Calculations with SCAN in VASP are used to determine the pressure at which the lattice parameter a of ScAl2Ga2N5 (R3m) equals 3.1620 Å, within 0.0030 Å. It is assumed that runs are possible at 0, 2.5, 5 and 10 GPa and at no other settings.

The first run, at 0 GPa, gives 3.1890 Å. The next setting is fixed by the observation that pressure usually shortens the lattice parameters. As the present value is too high, the run is made at 2.5 GPa. It gives 3.1747 Å. From a linear estimate based on the last two results, the target should be reached near 4.7 GPa. The run is therefore made at 5 GPa, the closest setting available, and 3.1615 Å is obtained. The required value, 3.1620 Å, is reproduced within the tolerance, and the search is concluded.